## Finding the pressure that gives InSi (I-4m2) the wanted mean nearest-neighbour distance

The question is at which pressure the mean nearest-neighbour distance of InSi (I-4m2) comes to 2.7452 Å, within 0.0010 Å. It is settled by PBEsol calculations run in VASP 6.6.1. Calculations are available at 0, 0.5, 1, 1.5 and 2 GPa and at no other settings.

At 0 GPa the result is 2.7576 Å.

Next run: 1 GPa, chosen because the value is too high and pressure usually brings the atoms closer together. It gives 2.7455 Å. Close enough to 2.7452 Å, and the search stops here.